Thickness of a film with (001) faces and the density of states near the Fermi level of TiNbN2 (I4_1/amd)

This section asks one question. What thickness of a film with (001) faces gives TiNbN2 (I4_1/amd) a density of states near the Fermi level of 0.52 states/eV per atom, within 0.01 states/eV per atom? Runs with optB86b-vdW in VASP settle it. A separate relaxation with r2SCAN gave the crystal structures used here. We can compute results at 4.3, 6.4, 8.6 and 10.7 Å, and at no other setting.

First, a run at 8.6 Å. It gives 0.49 states/eV per atom.

This is too low. One run does not show which way to go. So a second run is made at 4.3 Å. It gives 0.72 states/eV per atom.

The runs at 4.3 Å and 8.6 Å bracket the target. So we try 6.4 Å, which lies between them. The result is 0.52 states/eV per atom.

This is close enough to the target of 0.52 states/eV per atom. The search stops here.

The table shows the full set of runs in their original order.

| thickness (Å) | DOS within 0.2 eV of the Fermi level (states/eV per atom) |
|---|---|
| 8.6 | 0.49 |
| 4.3 | 0.72 |
| 6.4 | 0.52 |